To find the biaxial strain in the (100) plane at which MnFeNi3Pd3 (P-4m2) has a density of 10.243 g/cm³, within 0.010 g/cm³, a series of PBEsol calculations was run in VASP 6.6.1. Runs can be performed at -2.4, -1.6, -0.8 and 0 %, and at no settings in between.

The first run, at 0 %, gives 10.043 g/cm³. At this point the result is too low. It is known that stretching a crystal usually lowers its density. This points the search toward −0.8 %, where the value is 10.108 g/cm³. A straight line through the last two runs reaches the target at about −2.46 %. The nearest available setting is −2.4 %, which gives 10.248 g/cm³. At −2.4 %, the calculation gives 10.248 g/cm³, which meets the target of 10.243 g/cm³. In total, three runs were needed.